## A survey of crystals that contain chromium for a prescribed maximum atomic spin moment

The aim here is to identify, among 10 crystals that contain chromium, a crystal whose maximum atomic spin moment equals 3.024 μB within 0.050 μB. Candidates are calculated one after another with PBE in Quantum ESPRESSO 7.5.

Previous calculations supply the following values of the volume per atom for the candidates.

| candidate | structure | volume per atom (Å³) |
|---|---|---|
| Ti2CrN3 | I4/mmm | 9.3 |
| Cr2FeCoMo2B4 | P2/m | 9.6 |
| Ti2Nb3CrN6 | Cm | 10.1 |
| ZnCrAlFe | P4mm | 13.4 |
| Cr2CuO4 | spinel | 10.5 |
| CrFePt2 | Pmmm | 14.1 |
| Cr2CoPb | Heusler | 16.2 |
| CrSe | NiAs type | 18.9 |
| Cr3SiO8 | Pmmm | 9.3 |
| KLaCrO4 | Cmmm | 13.4 |

Among crystals that contain chromium, a larger volume per atom has in earlier results mostly gone together with a larger maximum atomic spin moment. The search draws on this tendency. The first candidate is Cr2FeCoMo2B4, for which the maximum atomic spin moment comes out as 1.728 μB. The result lies below the target. A candidate with a larger volume per atom is therefore selected, namely Cr2CoPb, at 16.2 Å³, and its calculation yields 3.038 μB. This crystal thus satisfies the criterion, and the search ends here.